## A search among sheets that contain nitrogen for a given ionisation energy

The task is to find, among 8 sheets that contain nitrogen, a crystal with an ionisation energy of 6.2 eV, within 0.1 eV. Candidates are calculated one at a time with HSE06@PBE in GPAW. All structures were relaxed with rev-vdW-DF2 before these calculations.

The band gap of each candidate is known from earlier calculations and is listed below.

\begin{tabular}{lrr}
\hline
candidate & form & band gap (eV) \\
\hline
Ge2BrN & 2 layers & 1.35 \\
Ge2IN & 2 layers & 1.31 \\
Ge2NCl & single layer & 1.43 \\
AsN & 3 layers & 2.31 \\
InB2N3 & 3 layers & 3.22 \\
MoSiH4N2 & 2 layers & 2.96 \\
LiH2NO3 & 2 layers & 4.44 \\
BN & turned 180°, B over N & 5.77 \\
\hline
\end{tabular}

Among sheets that contain nitrogen, those with a larger band gap have mostly had a higher ionisation energy in earlier results, and the search uses this as a guide.

For AsN, the first candidate, the ionisation energy comes out as 5.5 eV. Too low. Moving to a larger band gap, the next candidate is LiH2NO3 (4.44 eV), with a result of 6.9 eV. From a straight line through the last two results, the target corresponds to a band gap of about 3.38 eV. The nearest candidate left is InB2N3, with 3.22 eV. It gives 6.2 eV. This crystal therefore meets the criterion, and the search stops after three runs.